# Identification of a crystal with a target electron affinity among sheets that contain selenium

The aim was to find which of 12 sheets that contain selenium has an electron affinity of 5.448 eV to within 0.080 eV. Candidates were calculated one after another with Quantum ESPRESSO 7.5 at the rev-vdW-DF2 level.

The following table lists the candidates together with their band gap, taken from earlier calculations.

| candidate | form | band gap (eV) |
|---|---|---|
| As2Se3 | single layer | 0.7 |
| ZrSe2 | 3 layers | 0.3 |
| Ga2SeS | 2 layers | 1.6 |
| GeSnSe2S2 | single layer | 0.2 |
| PtSnSe4 | 3 layers | 0.4 |
| Ge4SeS3 | single layer | 1.2 |
| WTeSe | 4 layers | 0.7 |
| GeSnTeSe | 4 layers | 0.6 |
| GeSn2Se6 | single layer | 0.5 |
| Ti2Tl2AsPSe10 | 2 layers | 0.8 |
| ZrHf4Se10 | single layer | 0.5 |
| ZrHf2Se5S | single layer | 0.6 |

For sheets that contain selenium, earlier results indicate that the electron affinity is mostly smaller when the band gap is larger. This relation was applied in selecting the candidates.

1. For As2Se3, the first candidate, the electron affinity was calculated as 4.611 eV.
2. The value being below the target, the next candidate was ZrSe2, which has a smaller band gap (0.3 eV). It gave 5.424 eV.

With this value, the crystal sought was found, and no further candidates were examined.